PBEsol calculations in VASP are used to find the pressure at which RbF (rock salt) has a longitudinal speed of sound of 3.70 km/s, to within 0.02 km/s. Calculations can be done at 0, 1, 2 and 3 GPa only.

Starting at 0 GPa, the result is 3.53 km/s. The first run used a setting at one end of the available range, and its value came out too low. Only settings on one side remain, so the next run uses 1 GPa. It gives 3.69 km/s. That is near enough to 3.70 km/s, so the search ends after two runs.